At which biaxial strain in the (100) plane does the volume per atom of In4Au (C2/m) reach 23.898 Å³, within 0.010 Å³? Calculations with PET-OMAD-S in UPET answer this. Calculations are available only at -1, 0, +1 and +2 %.

Starting at 0 %, the value is 23.962 Å³. So far the result is too high, and stretching a crystal usually gives it more volume. The search therefore continues with −1 %, giving 23.904 Å³. The search therefore ends, since the result is within the tolerance.